Crystals of space group P4/mmm that contain fluorine with a given lattice parameter a

Which of 9 crystals of space group P4/mmm that contain fluorine has a lattice parameter a of 3.950 Å, within 0.010 Å? The lattice parameter a is calculated with WC in GPAW, one candidate at a time.

For every candidate the mean atomic mass is available beforehand:

\begin{tabular}{lr}
\hline
candidate & mean atomic mass (u) \\
\hline
CuSnPF & 58.06 \\
SrMgF4 & 31.32 \\
HfSF2 & 62.14 \\
SnSF2 & 47.19 \\
ZrSF2 & 40.32 \\
SrCdF4 & 46.00 \\
TiSF2 & 29.48 \\
BaSrF4 & 50.16 \\
SrCaF4 & 33.95 \\
\hline
\end{tabular}

Within crystals of space group P4/mmm that contain fluorine, earlier data link a higher mean atomic mass with a larger lattice parameter a in most cases. This guides the choice, and the rule is not applied beyond crystals of space group P4/mmm that contain fluorine.

ZrSF2 comes first and gives 4.146 Å.

The next candidate, SrMgF4, has a lower mean atomic mass of 31.32 u and gives 3.755 Å.

A straight line through the last two results puts the target at a mean atomic mass of about 35.81 u. SrCaF4 comes nearest among those left (33.95 u) and gives 3.950 Å.

The search stops here, since this crystal meets the target. Total: three runs.